At which pressure does AlMo3 (Pm-3n) reach a lattice parameter a of 4.81 Å, within 0.01 Å? We settle this with LDA calculations done in GPAW. The calculations can be done at 0, 3, 6 and 12 GPa and at no other settings.

At 0 GPa, the starting point, the result is 4.88 Å. Our current value was too high. Physics helps here: pressure usually shortens the lattice parameters. That fixes the side of the next setting, 6 GPa, and the run there gave 4.85 Å. A linear estimate from the two most recent runs gives about 14.0 GPa. The nearest available setting is 12 GPa, which yields 4.81 Å. This lies close enough to the target value of 4.81 Å, so no further runs are needed.